The strain along [010] under uniaxial stress at which Nb3AlAgMo3 (Pmm2) reaches the wanted volume per atom

The aim was a volume per atom of 16.92 Å³ for Nb3AlAgMo3 (Pmm2), within 0.01 Å³, by adjusting the strain along [010] under uniaxial stress. All runs were PET-OMat-S calculations in UPET 0.3.1. We can run at -1.2, 0, +1.2 and +2.4 %, but not at anything in between or beyond those.

At 0 %, the starting point, the result was 16.84 Å³.

Because stretching a crystal usually gives it more volume, a value that is too low tells you which side of the range to search. I therefore went to +2.4 % and got 17.01 Å³.

Drawing a straight line through the last two results gives about +1.1 % for the target. The closest setting I could use was +1.2 %, and there the result was 16.92 Å³.

That falls within the tolerance, so no further runs were needed.